## Solving for the biaxial strain in the (0001) plane at which YGa3In2N6 (P3m1) reaches a target density

At which biaxial strain in the (0001) plane does the density of YGa3In2N6 (P3m1) come to 6.22 g/cm³, within 0.01 g/cm³? We answer this with PET-MAD-S 1.6+D3(BJ) calculations in UPET. The search is limited to the settings -1.5, -0.75, 0, +0.75 and +1.5 %.

The first run is at 0 %. It gives 6.16 g/cm³. The value so far is too low. We know that stretching a crystal usually lowers its density. The next setting is therefore -0.75 %. It gives 6.22 g/cm³. This matches the target of 6.22 g/cm³ within the tolerance. The search ends after two runs.